Determination of the pressure at which NbN (WC type) attains a prescribed mean nearest-neighbour distance

At which pressure does the mean nearest-neighbour distance of NbN (WC type) come to 2.2096 Å, within 0.0005 Å? Calculations with PBEsol, carried out in the unnamed plane-wave code, are used to answer this. A run may be performed at each of the settings 0, 1.5, 3 and 4.5 GPa, but at no other setting.

The search begins at 0 GPa, where the result is 2.2161 Å. The result so far is too high, and since pressure usually brings the atoms closer together, the setting 1.5 GPa is the appropriate next step. It gives 2.2130 Å. A straight line through the last two runs reaches the target at about 3.1 GPa. The nearest available setting is 3 GPa, which gives 2.2098 Å. This result is acceptable within the tolerance, which ends the search.